Which of 11 films that contain tin reaches a surface energy of 0.7 J/m², within 0.1 J/m²? To answer this, I computed the surface energy of one candidate at a time with PET-OMAD-S in UPET 0.3.1.

Table 1 lists the mean nearest-neighbour distance of each candidate, taken from earlier calculations.

```
candidate         crystal structure    film  mean nearest-neighbour distance (Å)
Cu2AgSn(001)                   Cmcm   8.8 Å                               2.6459
BaSnS2(010)                  P2_1/c  11.9 Å                               2.6867
Ge3SnTe4(010)                    Cm  10.6 Å                               2.7804
YSn3(111)                Cu3Au type  10.7 Å                               3.1413
Sn3N4(0001)                  P6_3/m   3.5 Å                               2.0161
LiAuSn2(10-10)                P-3m1   7.4 Å                               2.7014
MgCuSn(110)            half-Heusler  10.9 Å                               2.6152
CuAgSn(001)                  I4/mmm   6.6 Å                               2.7405
Si2Sn(110)                 I4_1/amd   8.7 Å                               2.4869
Si2GeSnC2(11-20)               P3m1   5.2 Å                               1.9596
Cu2AuSn3(110)                  C2/m   8.2 Å                               2.5976
```

The choice of candidates was guided by earlier results for films that contain tin, in which a larger mean nearest-neighbour distance was mostly accompanied by a lower surface energy.

1. I began with Si2GeSnC2(11-20) and found a surface energy of 1.1 J/m².
2. Since the result is above the target, the next candidate was Si2Sn(110), with a larger mean nearest-neighbour distance of 2.4869 Å. This gave 1.1 J/m².
3. The result lies above the target, which calls for a larger mean nearest-neighbour distance. I took Ge3SnTe4(010), at 2.7804 Å, and its calculation gave 0.4 J/m².
4. Drawing a straight line through the two most recent points, I expect the target at a mean nearest-neighbour distance of roughly 2.6546 Å. I therefore calculated Cu2AgSn(001), whose mean nearest-neighbour distance of 2.6459 Å is the closest left, and obtained 0.9 J/m².
5. A linear estimate from the last two results places the target near a mean nearest-neighbour distance of 2.6997 Å. The nearest remaining candidate is LiAuSn2(10-10), with 2.7014 Å, which gave 0.6 J/m².

This matches the target of 0.7 J/m² within the tolerance, so the search ended here after five runs.